Using SevenNet-0 in SevenNet 0.13.0, we searched for the pressure giving a lattice parameter c of 3.992 Å for Na2TaNbO6 (Pmm2), to within 0.006 Å. Runs were possible only at 0, 3, 6, 9 and 12 GPa.

The search began at 0 GPa, with a result of 4.078 Å. So far the value had been too high. As pressure usually shortens the lattice parameters, the search continued at 3 GPa, where the result was 4.030 Å.

Following a straight line through the previous two runs to about 5.4 GPa, we ran at the nearest setting, 6 GPa, and obtained 3.995 Å. It was within the tolerance, so the search stopped there.